Which of 12 crystals of space group P6/mmm has a maximum atomic spin moment of 1.96 μB, within 0.20 μB? The maximum atomic spin moment is calculated with PBEsol in the unnamed code, one candidate at a time. The mean nearest-neighbour distance of every candidate is already known from earlier calculations. The table lists these values.

| candidate | mean nearest-neighbour distance (Å) |
|---|---|
| CrB2 | 1.887 |
| TbYAl4 | 2.784 |
| ZrMn6Sn6 | 2.702 |
| ThCo5 | 2.492 |
| GdNi5 | 2.462 |
| MnIrGe2 | 2.503 |
| ZnCo | 2.433 |
| MgMn6Sn6 | 2.707 |
| LaTiPb4 | 3.180 |
| MnCoGe2 | 2.420 |
| GaCo3Ge2 | 2.390 |
| Mn3Ge2Pb | 2.503 |

Guide for the search: in earlier results for crystals of space group P6/mmm, a larger mean nearest-neighbour distance mostly came with a larger maximum atomic spin moment.

We start with ZrMn6Sn6 and obtain 2.25 μB.

The value exceeds the target. A crystal with a smaller mean nearest-neighbour distance is next, Mn3Ge2Pb with 2.503 Å, and it gives 2.02 μB.

This is the crystal sought. It was found after two runs.